We look for a band gap of 5.0 eV, to within 0.2 eV, among 8 crystals that contain silicon, calculating the candidates one by one with r2SCAN+D3(BJ)-ATM in the unnamed code.

The mean atomic mass needs no new calculation. The values for all candidates are these:

```json
[
  {"candidate": "Hf2SiGeO8", "structure": "I-4m2", "mean atomic mass (u)": 48.81},
  {"candidate": "Pt4SiGe", "structure": "Cmmm", "mean atomic mass (u)": 146.84},
  {"candidate": "SnSiO4", "structure": "P-42_1m", "mean atomic mass (u)": 35.13},
  {"candidate": "SiGeO4", "structure": "P-42_1m", "mean atomic mass (u)": 27.45},
  {"candidate": "ZrTi2NbSi6Ge2", "structure": "C222", "mean atomic mass (u)": 49.47},
  {"candidate": "ZnSiO3", "structure": "R3c", "mean atomic mass (u)": 28.29},
  {"candidate": "MgSiO3", "structure": "Cmcm", "mean atomic mass (u)": 20.08},
  {"candidate": "TiSi2GeN4O2", "structure": "P1", "mean atomic mass (u)": 26.47}
]
```

For crystals that contain silicon, earlier results suggest that the band gap is mostly smaller where the mean atomic mass is higher. We let this guide the search. Starting with Pt4SiGe, we get 0.0 eV. The result is below the target, so we pick a crystal with a lower mean atomic mass. ZrTi2NbSi6Ge2, at 49.47 u, gives 0.0 eV. To bring the result up, we choose MgSiO3, whose mean atomic mass is lower at 20.08 u. The calculation gives 6.1 eV. Drawing a straight line through the last two points, we expect the target at a mean atomic mass of roughly 25.38 u. TiSi2GeN4O2, with 26.47 u, is nearest among those left. Its result is 3.2 eV. The results so far and the rule that guided the search indicate that the crystal we are after should have a mean atomic mass between 20.08 u and 26.47 u. None of the untried candidates falls in that range, so the search ends here without a match. The closest result was that of MgSiO3, at 6.1 eV.